We ask at which biaxial strain in the (001) plane the mean nearest-neighbour distance of Li2VSe2 (Fmm2) reaches 2.5033 Å, within 0.0010 Å. We answer this with PBEsol calculations in GPAW. Calculations are available only at -2, -1, 0, +1 and +2 %.

At 0 %, the first calculation yields 2.5101 Å.

The result to date is too high. The next step follows from the fact that stretching a crystal usually moves its atoms apart. Setting -1 % gives 2.5034 Å.

This is within the tolerance, so no further run is needed.